# Thickness of a film with (11-20) faces as a control on the minimum direct gap of MgCdSe2 (R3m)

At which thickness of a film with (11-20) faces does the minimum direct gap of MgCdSe2 (R3m) reach 2.331 eV, within 0.030 eV? I answer this question with calculations using r2SCAN in VASP. Calculations are available only at the following settings: 4.3, 6.5, 8.6 and 10.8 Å.

The first run, at 8.6 Å, gives 2.473 eV. That is too high, but from one point alone I cannot tell which direction lowers it. I therefore tried 6.5 Å and obtained 2.477 eV.

I reversed course and ran at 10.8 Å, on the other side, because the previous step had gone the wrong way. The result there is 2.340 eV. With this result inside the tolerance, no further runs are needed. The search took three runs.